## Tuning the density of Mn2CdTe3 (P-6m2) through the strain along [0001] under uniaxial stress

Here the task is to find which strain along [0001] under uniaxial stress gives Mn2CdTe3 (P-6m2) a density of 6.487 g/cm³, within 0.004 g/cm³, and PBE calculations in CP2K 2026.2 do the work. What we have to work with is a fixed set of settings, namely -2, -1, 0, +1 and +2 %.

The first run is at 0 %, and it comes out at 6.463 g/cm³.
The value so far is too low, and since stretching a crystal usually lowers its density, the next setting to try is -2 %, which gives 6.506 g/cm³.
A straight line through the last two runs reaches the target at about -1.1 %. The nearest setting we can use is -1 %, and it gives 6.486 g/cm³.
That is within the tolerance of the target, so the search stops here.

Putting it all in one place, the table shows the runs from above in the same order as they were carried out.

| strain (%) | density (g/cm³) |
|---|---|
| 0 | 6.463 |
| -2 | 6.506 |
| -1 | 6.486 |